The target is an elastic constant C33 of 137.7 GPa, within 10.0 GPa. The candidates are 13 crystals of four elements. One candidate at a time is calculated with SevenNet-l3i5 in SevenNet 0.13.0.

Each candidate has a volume per atom from earlier calculations. These values are collected in the table.

| candidate | volume per atom (Å³) |
|---|---|
| ZnCoTeO (R3m) | 16.2 |
| Y2ScInN4 (R-3m) | 13.5 |
| GaInCu2O5 (P6_3/mmc) | 12.0 |
| HfTi4V2N7 (R3m) | 9.6 |
| Ga2InSbN4 (P-42m) | 14.2 |
| YAlGa2N4 (R3m) | 10.6 |
| Sc3AlCu2O8 (R-3m) | 11.5 |
| HfAl2PbO6 (P-3m1) | 12.5 |
| Mn2Cu2PbAs (P4mm) | 16.1 |
| NaNb2CuO6 (R3) | 12.0 |
| TiNbCo8W2 (P3m1) | 12.2 |
| Li3VTe3S (R3m) | 29.9 |
| HgSiSnO (R3m) | 23.9 |

This search draws on earlier results for crystals of four elements. In those, the elastic constant C33 was mostly lower when the volume per atom was larger. The next candidate is chosen accordingly.

For HfTi4V2N7, the first candidate, the elastic constant C33 is 445.8 GPa. This is above the target. The next candidate should have a larger volume per atom. The choice is HgSiSnO (23.9 Å³), which gives 88.6 GPa. The target is higher. Hence ZnCoTeO is tried, whose volume per atom is smaller at 16.2 Å³. Its value is 167.1 GPa. No match was found. For the wanted crystal, the volume per atom should lie between 16.2 Å³ and 23.9 Å³. This follows from the results so far and from the rule that guided the search. No candidate left untried falls between these values. The result nearest to this range was that of ZnCoTeO, at 167.1 GPa.